The search is for a crystal among 10 crystals of space group P3m1 that contain oxygen whose elastic constant C11 is 217.7 GPa, within 4.0 GPa. Candidates are calculated one at a time with SevenNet-0 in SevenNet.

From earlier calculations, the formation energies of the candidates are as follows.

| candidate | formation energy (eV/atom) |
|---|---|
| ScGa2InO6 | -2.133 |
| Zn3HgO4 | -1.115 |
| ZnCdO2 | -1.209 |
| GdLuO3 | -3.545 |
| YAlO3 | -3.023 |
| MgCdCu2O4 | -1.102 |
| ZrHfTiPb3O9 | -2.463 |
| In2CO | -0.103 |
| Zn3GeO4 | -1.285 |
| AlIn3C2O2 | -0.277 |

Earlier results for crystals of space group P3m1 that contain oxygen show that those with a higher formation energy mostly have a lower elastic constant C11. This relation guides the choice among the candidates.

The calculation for the first candidate, ZnCdO2, yields 136.5 GPa.

The value falls short of the target, so the search moves to a lower formation energy, taking GdLuO3 (-3.545 eV/atom). Its result is 236.6 GPa.

By a linear estimate, a formation energy of about -3.104 eV/atom should meet the target. Among the remaining crystals, YAlO3 lies nearest with -3.023 eV/atom. Its result is 218.6 GPa.

With this result the search is complete after three runs, and this crystal is the one sought.